Crystals that contain oxygen with a target band gap: a computational search

To identify which of 16 crystals that contain oxygen has a band gap of 1.21 eV within 0.20 eV, we compute the band gap of individual candidates sequentially with PBEsol in VASP.

Earlier calculations provide the formation energy for every candidate, as summarised in the following table.

```
candidate,structure,formation energy (eV/atom)
LuYAl2O6,Imm2,-3.41
LaYAl2O6,Imm2,-3.44
LaCu2BiSe2O2,P4mm,-1.38
ScBiO3,P4mm,-2.37
SrTi2SnO6,Fm-3m,-2.80
RbKMn2O3,R-3m,-1.17
HfSi2GeO8,Pmmm,-2.59
BaCa2Ti3O9,Cmmm,-3.21
VPO5,C2/m,-2.32
MnBiO3,R3c,-1.51
Sr2HfRuO6,C2/m,-2.71
LaLuMgO4,Aem2,-3.23
ScGaGeO,R-3m,-1.30
Sr2PdO3,Immm,-2.16
BaZrCo2O6,P4/mmm,-1.96
KLaHfFeO6,F-43m,-2.63
```

Earlier results for crystals that contain oxygen show that those with a higher formation energy mostly have a smaller band gap. This tendency guides the choice of candidates. Calculation of the band gap of ScGaGeO, the first candidate, gives 0.00 eV. The value lies below the target. The next candidate, BaZrCo2O6, has a lower formation energy of −1.96 eV/atom and gives 0.00 eV. This result is too low, so a crystal with a lower formation energy is chosen next: HfSi2GeO8, with a formation energy of −2.59 eV/atom. It gives 1.75 eV. From a straight line through the last two results, a formation energy of about −2.40 eV/atom is expected to meet the target. The remaining candidate nearest to this is ScBiO3, at −2.37 eV/atom, giving 1.27 eV. Its result meets the target of 1.21 eV, so this is the crystal that was looked for.